The question here is at which biaxial strain in the (001) plane the mean nearest-neighbour distance of ZrH (P4_2/mmc) reaches 2.0144 Å, within 0.0005 Å. We answer it with LDA calculations in Quantum ESPRESSO. For this question the available settings are -0.8, 0, +0.8 and +1.6 %. Intermediate values cannot be run.

At 0 %, the first calculation gives 2.0113 Å.
The result so far is too low, and stretching a crystal usually moves its atoms apart. On that basis the search continues with +1.6 %, which returns 2.0179 Å.
A linear estimate from the last two runs puts the target near +0.75 %. We run at +0.8 %, the closest setting available, and get 2.0146 Å.
That is close enough to the target of 2.0144 Å, and the search stops after three runs.